### The band gap of crystals that contain boron: a search for a given value

Among 8 crystals that contain boron, a crystal with a band gap of 1.5 eV within 0.1 eV is sought. The candidates are calculated one after another with HSE06@PBE in GPAW. The calculations were carried out on structures that had already been relaxed with PBEsol. Known values of the mean atomic mass for the candidates are collected in the following table.

| candidate | mean atomic mass (u) |
|---|---|
| AlB2PN2 (I-4m2) | 17.93 |
| B8PN7 (P3m1) | 13.47 |
| In2BP3 (I-4m2) | 55.56 |
| Al3B3PN5 (Cm) | 17.87 |
| B4P3N (P6_3mc) | 18.77 |
| B8P7N (P3m1) | 19.83 |
| Be3B2O6 (P4_2/mnm) | 13.15 |
| Al2B2PN3 (Pm) | 18.57 |

The choice of candidates was guided by earlier results for crystals that contain boron, according to which those with a higher mean atomic mass mostly show a smaller band gap.

1. For Al3B3PN5, the first crystal calculated, the band gap comes out as 1.8 eV.
2. This result is too high, so a crystal with a higher mean atomic mass is taken next: B8P7N, with a mean atomic mass of 19.83 u. It gives 1.5 eV.

The target of 1.5 eV is reached within the tolerance, and the search was completed after two runs with this crystal.